**Locating the share of Ge replaced by Si at which Ge2N2O (Cmc2_1) attains a target mean nearest-neighbour distance**

At which share of Ge replaced by Si does the mean nearest-neighbour distance of Ge2N2O (Cmc2_1) come to 1.678 Å, within 0.006 Å? This question is addressed by r2SCAN calculations performed with VASP. The search is restricted to the discrete settings 0, 25, 50, 75 and 100 %.

The first calculation, at 50 %, gives 1.692 Å.

This exceeds the target, and a single run does not indicate the direction of change, so a second run is performed at 25 %, giving 1.730 Å.

The direction of the last step was incorrect. Reversing to 75 % gives 1.677 Å.

This value meets the target within the tolerance, and no further calculations are required.